### Screening of crystals that contain phosphorus for a target mean nearest-neighbour distance

This section searches 12 crystals that contain phosphorus for a mean nearest-neighbour distance of 2.62 Å, within 0.02 Å. Calculations are done individually with UPET 0.3.1, using PET-OMAD-S+D3(BJ).

The following table lists the candidates with their mean atomic masses, which are known beforehand.

```
candidate          mean atomic mass (u)
InPS4 (I-4)                        45.7
Ga4In4AsP7 (Pm)                    64.4
In3SbAsP (Imm2)                    95.4
Zn2PCl (P3m1)                      49.3
AlBPN (P-6m2)                      20.7
AlIn3P4 (Pmm2)                     61.9
AlGa2BP4 (P-42m)                   37.6
Al3In5P4N4 (P3m1)                  52.2
AlGa3P4 (P-4m2)                    45.0
Al3AsPN (P3m1)                     33.5
Al5GaSb2P4 (Cm)                    47.7
B2PN (Cmm2)                        16.7
```

The selection uses a trend from earlier results for crystals that contain phosphorus: where the mean atomic mass is higher, the mean nearest-neighbour distance is mostly larger.

Starting with Al5GaSb2P4, the result is 2.39 Å. Since the value is below the target, Ga4In4AsP7 is chosen next for its higher mean atomic mass of 64.4 u. It yields 2.39 Å. The result falls short of the target. The next candidate has a higher mean atomic mass: In3SbAsP (95.4 u), which gives 2.61 Å. This is the required crystal. The search is complete after three runs.